For BaRuO3 (cubic perovskite), the pressure giving a lattice parameter a of 3.9344 Å, to within 0.0030 Å, was sought through a series of calculations with PBEsol in VASP 6.6.1. The runs were restricted to the following settings: 0, 2, 4, 6 and 8 GPa.

The run at 0 GPa came first and gave 3.9860 Å. The result up to this point was too high. Because pressure usually shortens the lattice parameters, the setting was changed to 2 GPa. This gave 3.9711 Å. The straight line through the two most recent results crossed the target near 6.9 GPa. At 6 GPa, the nearest available setting, the result was 3.9448 Å. A straight line through the last two runs reached the target at about 7.6 GPa. The nearest available setting, 8 GPa, gave 3.9327 Å. With this value inside the tolerance, the search was complete after four runs.